The goal here is to find, among 14 crystals of space group C2/m, a crystal with a Debye temperature of 133.01 K, within 10.00 K. Each candidate is calculated separately with PET-OMat-S in UPET 0.3.1. For every candidate, the mean atomic mass is already known. It is given in the following table.

```
candidate,mean atomic mass (u)
SrZrAl8,39
MnPbS2,82
CuAu4,170
Co4Ru,67
Cd6Te3Se2S,104
Co2IrRu,103
Fe6Co,56
Li2ScGaO4,24
Na2CoPbO4,47
TaGaO4,52
CoNi4,59
Fe2Ni4Pt3,104
Zr2HfSn3N8,59
WSi3O8,33
```

We can narrow the search with a trend seen in earlier results for crystals of space group C2/m: those with a higher mean atomic mass mostly have a lower Debye temperature. The search starts with Zr2HfSn3N8, which gives 494.02 K. That is too high. Moving to a higher mean atomic mass, we take CuAu4, whose mean atomic mass is 170 u. Its result is 128.17 K. This result meets the tolerance, so this crystal is the one we wanted.